### Finding the biaxial strain in the (001) plane that gives Mg2SiSnN4 (I-4) its wanted minimum direct gap

The task: find the biaxial strain in the (001) plane that gives Mg2SiSnN4 (I-4) a minimum direct gap of 2.25 eV, within 0.01 eV. We use PBEsol in ABINIT. Only the settings 0, +1.5, +3 and +4.5 % are available for a run, and the search stays within them.

We start at 0 % and obtain 2.44 eV.

The search starts at the end of the available range, but the value there is too high. As a result, every remaining candidate lies on one side, and +3 % comes next. It yields 2.33 eV.

A linear estimate from the last two runs puts the target near +5.2 %. We run the nearest available setting, +4.5 %, and obtain 2.25 eV.

The result falls within the tolerance, which completes the search.